### Search over pressure for a target shortest interatomic distance of Tl (hcp)

I searched for the pressure that gave Tl (hcp) a shortest interatomic distance of 2.877 Å within 0.010 Å, calculating each setting with r2SCAN in the unnamed plane-wave code. The calculations could only be run at -2, -1, 0, 3, 7, 15, 30, 50, 75 and 100 GPa.

The first run, at 0 GPa, gave 3.461 Å. The result so far was too high, and pressure usually brings the atoms closer together. That pointed to 3 GPa as the next setting, which gave 3.381 Å. The last two runs, joined by a straight line, pointed to about 21.9 GPa. The closest setting I could use was 15 GPa, and it gave 3.213 Å. From a linear estimate based on the last two runs, the target lay at about 39.0 GPa. I used 30 GPa, the nearest setting available, and got 3.094 Å. A linear estimate from the previous two points gave about 57.4 GPa. I ran the nearest available setting, 50 GPa, which gave 2.993 Å. Drawing a straight line through the last two results put the target at roughly 73.0 GPa, so I ran the closest available setting, 75 GPa. It gave 2.907 Å. That moved in the right direction but fell short, so I went further, to 100 GPa, which gave 2.844 Å. The target of 2.877 Å could not be reached with the available settings. It sat between the results for the adjacent settings 75 GPa and 100 GPa, neither of which was within the tolerance. 75 GPa was the closer one, at 2.907 Å, and linear interpolation suggested about 86.9 GPa.